This section searches for the share of O replaced by Se at which CaO (rock salt) has a mean nearest-neighbour distance of 2.81 Å, within 0.03 Å. The runs use LDA in SIESTA 5.4.2. The data set covers 0, 25, 50, 75 and 100 % and no intermediate settings.

Starting at 50 % gives a value of 2.69 Å. At this point the value is too low. To find out which way to go, a run at 75 % is added, and it gives 2.80 Å. This is within the tolerance, so the search ends here.